This search looks for a crystal with a minimum direct gap of 5.3 eV, within 0.1 eV, among 11 crystals of space group I-4. The minimum direct gap is calculated with PBEsol in VASP, one candidate at a time.

For each candidate, the formation energy is already known from earlier calculations. The table shows these values.

```
candidate   formation energy (eV/atom)
ZnCdCl4                          -1.11
AlGaCdS4                         -0.84
SbPS4                            -0.15
MgCu2GeSe4                       -0.46
ScAl2GaN4                        -1.28
Ti2SiGeO8                        -2.63
ScPO4                            -2.91
LiZnPTe4                         -0.18
MgAg2GeTe4                       -0.21
Al2HgS4                          -0.84
Ga5AsP4                          -0.39
```

In earlier results for crystals of space group I-4, the formation energy and the minimum direct gap mostly move in opposite directions. Candidates with a higher formation energy are therefore expected to have a smaller minimum direct gap. This guides the choice. Ga5AsP4 is calculated first. It gives 1.5 eV. Since the value is too low, the next crystal needs a lower formation energy. Ti2SiGeO8 has a formation energy of -2.63 eV/atom. Its calculated value is 2.6 eV. The value falls short of the target. A crystal with a lower formation energy is chosen next: ScPO4, at -2.91 eV/atom. It gives 5.3 eV. The target of 5.3 eV is met by this crystal. The search stops after three runs.